Among 14 crystals that contain gallium, the workflow seeks one with a minimum direct gap within 0.050 eV of 1.298 eV, calculating the minimum direct gap with LDA in Elk for one candidate at a time. The structures were relaxed beforehand with PBE.

The mean atomic mass is available for all candidates beforehand:

| candidate | structure | mean atomic mass (u) |
|---|---|---|
| GaIn3P4 | P-43m | 67.26 |
| AlGa2InP4 | Pm | 50.64 |
| AlGa2As3 | I-4m2 | 65.20 |
| ScAlGaN3 | P3m1 | 30.61 |
| LuAlGaN3 | Imm2 | 52.28 |
| YGaN2 | P-4m2 | 46.66 |
| GaHgS2Cl | P2/m | 73.98 |
| Ga2AsP | P3m1 | 61.34 |
| GaAlAs2 | R3m | 61.64 |
| AlGaInP3 | Cm | 50.74 |
| Ga2InAsP2 | I-4m2 | 65.19 |
| ScGaN2 | C2/m | 35.67 |
| Ga3AlAs4 | P-4m2 | 66.98 |
| GaAlSb2 | P-4m2 | 85.06 |

Among crystals that contain gallium, earlier results show that a higher mean atomic mass mostly goes with a smaller minimum direct gap. This guides the choice of candidates.

1. The search starts with YGaN2, whose minimum direct gap comes out as 1.600 eV.
2. The result lies above the target, so the search moves to a higher mean atomic mass. AlGaInP3, at 50.74 u, gives 1.274 eV.

This is the crystal being looked for. The search ends after two runs.